Among 9 crystals of four elements, a crystal is sought with an effective hole mass of 0.792 mₑ, within a tolerance of 0.020 mₑ. The effective hole mass of each candidate is calculated in turn with PBEsol, using SIESTA.

The candidates, together with their band gaps from earlier calculations, are listed below.

| candidate | band gap (eV) |
|---|---|
| Zn6Te3SeS2 (Cm) | 1.0 |
| BaLiPdH3 (P6_3/mmc) | 1.2 |
| Mg6TeSe4S (P3m1) | 1.4 |
| LaScTa2O8 (Cm) | 3.2 |
| Na2CdSnS4 (I-42m) | 1.9 |
| Na2CdSnSe4 (I-42m) | 1.3 |
| ZnIn4CdSe8 (C2) | 0.9 |
| CaZnCdO3 (P3m1) | 0.6 |
| AlInCu2Se4 (I-4) | 0.4 |

Previous results for crystals of four elements indicate that the effective hole mass is mostly larger where the band gap is larger. This relation informs the selection.

BaLiPdH3 is calculated first and gives 0.432 mₑ. This result is too low, so a crystal with a larger band gap is taken next: Mg6TeSe4S, with a band gap of 1.4 eV. It gives 0.485 mₑ. Since the value falls short of the target, the next candidate should have a larger band gap. The choice falls on Na2CdSnS4 (1.9 eV), which gives 0.800 mₑ. After three runs, Na2CdSnS4 is found to meet the target, with 0.800 mₑ.